# Going through crystals of space group I4/mmm that contain fluorine to hit a chosen maximum zone-centre phonon frequency without LO shift

Here we have 8 crystals of space group I4/mmm that contain fluorine, and we want the one whose maximum zone-centre phonon frequency without LO shift is 580.7 cm⁻¹, within 7.0 cm⁻¹. We'll compute maximum zone-centre phonon frequency without LO shift candidate by candidate with PET-MAD-S 1.6 in UPET.

What we do know up front is the mean atomic mass of every candidate:

| candidate | mean atomic mass (u) |
|---|---|
| Rb2AgPdF6 | 49.9 |
| Cs2AuF4 | 77.0 |
| K2HgCl2F2 | 55.4 |
| Cd3Br4F2 | 77.2 |
| K2ZnCl2F2 | 36.1 |
| Ag5Br4F | 87.8 |
| K2CdCl2F2 | 42.8 |
| Li3ScCl4F2 | 24.6 |

Looking at earlier results for crystals of space group I4/mmm that contain fluorine, we see that a higher mean atomic mass usually comes with a lower maximum zone-centre phonon frequency without LO shift. That tells us where to look.

The first candidate is K2CdCl2F2, which gives 427.9 cm⁻¹. Since the result is below the target, we pick Li3ScCl4F2 with its lower mean atomic mass of 24.6 u. That gives 848.6 cm⁻¹. A linear estimate from the last two runs points to a mean atomic mass of around 36.2 u. So next is K2ZnCl2F2, at 36.1 u, and the result is 487.3 cm⁻¹. Think of it as a window on mean atomic mass, from 24.6 u up to 36.1 u. The results so far, together with the rule behind the search, say the crystal for 580.7 cm⁻¹ belongs in there. No candidate we still have untried is inside the window. K2ZnCl2F2 is the closest, with 487.3 cm⁻¹.